## Finding a target minimum direct gap among crystals that contain boron

I look among 8 crystals that contain boron for one with a minimum direct gap of 1.227 eV, within 0.100 eV. Each candidate is calculated separately with HSEsol in VASP 6.6.1. Before these calculations, I relaxed the crystal structures with a different method, rev-vdW-DF2.

The mean atomic mass of each candidate is already known and listed below.

<table>
<tr><th>candidate</th><th>structure</th><th>mean atomic mass (u)</th></tr>
<tr><td>AlBN2</td><td>Pmmn</td><td>16.45</td></tr>
<tr><td>AlB3As2N2</td><td>Pmm2</td><td>29.66</td></tr>
<tr><td>AlB5As6</td><td>Pm</td><td>44.21</td></tr>
<tr><td>AlB2N3</td><td>R-3c</td><td>15.10</td></tr>
<tr><td>AlB5P6</td><td>Pm</td><td>22.24</td></tr>
<tr><td>AlB5N6</td><td>Pm</td><td>13.76</td></tr>
<tr><td>BN</td><td>P6_3/mmc</td><td>12.41</td></tr>
<tr><td>GaB3As2N2</td><td>Pmm2</td><td>35.00</td></tr>
</table>

To pick candidates, I rely on what earlier results show for crystals that contain boron: those with a higher mean atomic mass mostly have a smaller minimum direct gap.

Starting with AlB5N6, I find 3.860 eV.

This is too high, so I take a crystal with a higher mean atomic mass next: GaB3As2N2, whose mean atomic mass is 35.00 u. It gives 1.826 eV.

From a linear estimate through the last two results, I expect the target near a mean atomic mass of 41.26 u. The closest remaining candidate is AlB5As6, at 44.21 u. It yields 1.306 eV.

I have found my crystal. AlB5As6 comes to 1.306 eV, after three runs in total.